Using GPAW with PBE, several runs were made to find the pressure at which LaAlO3 (cubic perovskite) has a density of 6.732 g/cm³, allowing a difference of 0.020 g/cm³. It should be kept in mind that runs are possible only at 0, 3, 6, 9 and 12 GPa.

The search starts at 0 GPa, where the result is 6.374 g/cm³. At this stage the value is too low. Since pressure raises the density, the search moved to 6 GPa, and the calculation there gave 6.563 g/cm³. From the last two runs, a straight line would reach the target near 11.4 GPa. Since the nearest available setting is 12 GPa, the next run uses it and gives 6.736 g/cm³. This result is close enough to the target of 6.732 g/cm³, and the search stops after three runs.

For reference, the runs described so far are summarised below in the order in which they were done.

| pressure (GPa) | density (g/cm³) |
|---|---|
| 0 | 6.374 |
| 6 | 6.563 |
| 12 | 6.736 |